Search over pressure for a chosen mean nearest-neighbour distance of Ga3Sb2As3N4 (P3m1)

I looked for the pressure that gives Ga3Sb2As3N4 (P3m1) a mean nearest-neighbour distance of 2.1573 Å, allowing 0.0008 Å either way. The calculations use r2SCAN+rVV10 in the unnamed code. The available runs cover 0, 1, 2 and 3 GPa and nothing in between.

Starting at 0 GPa, I obtain 2.1650 Å. With the value too high, I used what is known from physics: pressure usually brings the atoms closer together. That pointed me to 1 GPa, and the run gave 2.1607 Å.

A linear estimate gives about 1.8 GPa. The nearest available setting is 2 GPa, and there the value is 2.1568 Å. This lies close enough to the target of 2.1573 Å, and I stopped after three runs.